Setting the strain along [110] under uniaxial stress for a target band gap in BiFeO3 (P4mm)

The task is to find the strain along [110] under uniaxial stress at which BiFeO3 (P4mm) has a band gap of 1.36 eV, within 0.01 eV. Calculations with PBEsol+U, run in SIESTA, provide the answer. These calculations start from structures that had already been relaxed with r2SCAN+rVV10. The available runs cover -1.2, 0, +1.2 and +2.4 % and nothing in between.

At 0 %, the first calculation yields 1.49 eV. The result lies above the target, and one run cannot tell whether to raise or lower the setting. A second run at +1.2 % probes this and gives 1.42 eV. A straight line through the last two runs reaches the target at about +2.2 %. The nearest available setting is +2.4 %, which gives 1.35 eV. This result falls inside the tolerance, and the search stops here.